Matching a wanted maximum gap near the Fermi level within point defects in crystals that contain tantalum

Candidates: 10 point defects in crystals that contain tantalum. Target maximum gap near the Fermi level: 3.28 eV, within 0.09 eV. Method: r2SCAN+D3(BJ)-ATM in the unnamed code, one candidate at a time.

Known values of the distance to the site's neighbours, from earlier calculations, are as follows:

```
candidate  crystal structure                      defect  mean distance to neighbours (Å)
ScTaO4                  Pnc2  Hf-doped, cell of 24 atoms                            2.085
Mg2TaN3                 C2/m  Sn-doped, cell of 36 atoms                            2.179
CaTa4O11              P6_322  Zr-doped, cell of 32 atoms                            2.080
Ba2LaTaO6                R-3   S-doped, cell of 30 atoms                            2.546
YTaO4                   P2/c  Sr-doped, cell of 24 atoms                            2.500
Sr2TaAlO6              Fm-3m                     16.7% S                            2.531
Ca2Ta2O7               Fd-3m  Se-doped, cell of 44 atoms                            2.420
Ta2O5                   C2/c  Ag-doped, cell of 28 atoms                            2.006
TaVO5                 P2_1/m                        5% N                            1.662
LiTaO3                   R3c  Se-doped, cell of 40 atoms                            2.431
```

Earlier results cover point defects in crystals that contain tantalum. In these, the maximum gap near the Fermi level is mostly larger where the distance to the site's neighbours is larger. The search uses this as a guide.

First up: Hf-doped ScTaO4, with a calculated maximum gap near the Fermi level of 3.87 eV. The result exceeds the target. So the search moves to a smaller distance to the site's neighbours, picking Ag-doped Ta2O5 (2.006 Å). The result is 2.52 eV. By a linear estimate, the target lies near a distance to the site's neighbours of 2.050 Å. The next candidate is Zr-doped CaTa4O11 (2.080 Å), the closest left. It gives 3.25 eV. This is the crystal that was looked for. The search took three runs.